## Finding the pressure that gives Ba2HfO4 (I4/mmm) a chosen mean nearest-neighbour distance

The aim here is to find the pressure at which the mean nearest-neighbour distance of Ba2HfO4 (I4/mmm) reaches 2.274 Å, to within 0.004 Å. This was done with calculations using MACE-MPA-0 in MACE 0.3.16. Because the available runs cover just 0, 4, 8 and 12 GPa, the question can only be answered to the resolution of these settings.

A first run was made at 8 GPa, and the result is 2.222 Å. It is known that pressure usually brings the atoms closer together. As the result up to this point was too low, this pointed towards 4 GPa, which gave 2.245 Å. A linear estimate based on the last two runs gives about -1.0 GPa. The nearest available setting is 0 GPa, and there the result is 2.273 Å. This is close enough to 2.274 Å to meet the tolerance, and so the search ended.